Finding a desired volume per atom among crystals that contain sulfur

This search covers 12 crystals that contain sulfur. We seek a volume per atom of 25.250 Å³ within 0.500 Å³. Each candidate is calculated in turn with PBEsol in the unnamed code.

Below, each candidate appears with its known mean atomic mass.

| candidate | mean atomic mass (u) |
|---|---|
| Fe4S3F5 (Cmcm) | 34.55 |
| Ni3Sn2S2 (R-3m) | 68.23 |
| NiCuSeS (P3m1) | 58.32 |
| Cd5HgSeS5 (P31m) | 83.49 |
| V2NiS4 (C2/m) | 41.26 |
| Na2LiCuS2 (P-6m2) | 30.10 |
| Zn5Se2S3 (R3m) | 58.10 |
| Sr3Ru2S7 (C2/m) | 57.45 |
| Hg4Te2SeS (P3m1) | 146.07 |
| AlAgS2 (P3m1) | 49.74 |
| MgHgS2 (P3m1) | 72.25 |
| Cd4Hg2SeS5 (P3m1) | 90.84 |

The choice follows a trend from earlier results for crystals that contain sulfur: where the mean atomic mass is higher, the volume per atom is mostly larger. The search begins with Ni3Sn2S2, which gives 15.806 Å³. Since this is too low, a crystal with a higher mean atomic mass is taken next: Hg4Te2SeS, with a mean atomic mass of 146.07 u, which gives 30.703 Å³. This is too high, so a crystal with a lower mean atomic mass is next: Cd4Hg2SeS5, with 90.84 u. It gives 25.459 Å³. The tolerance is met. The search is complete after three runs.